The task is to find the pressure that brings the mean nearest-neighbour distance of Nb5CN4 (R-3m) to 2.163 Å within 0.001 Å. I use PET-OMAD-S in UPET for each run. Runs are only possible at 0, 3, 6 and 9 GPa.

The first run, at 0 GPa, gives 2.181 Å. With the value too high, I use the fact that pressure usually brings the atoms closer together and pick 3 GPa next. This gives 2.175 Å. A linear estimate from the last two runs puts the target at about 9.0 GPa. I use the nearest setting, 9 GPa, and obtain 2.163 Å. I am now within the tolerance of the target and stop after three runs.